Using MACE-MPA-0 in MACE 0.3.16, we look for the pressure at which Al8C3N4 (R-3m) reaches a volume per atom of 10.781 Å³, allowing a deviation of 0.030 Å³. We cannot choose the setting freely, because runs are possible only at 0, 2.5, 5 and 10 GPa.

The first run, at 0 GPa, gives 11.363 Å³. Our current result is too high. We know from physics that pressure lowers the volume per atom. This points to 2.5 GPa as the next setting, and the calculation gives 11.211 Å³.

Drawing a straight line through the last two results, we expect the target near 9.6 GPa. We run the closest available setting, 10 GPa, and obtain 10.790 Å³. This meets the target. The setting sought is 10 GPa, with 10.790 Å³, found after three runs.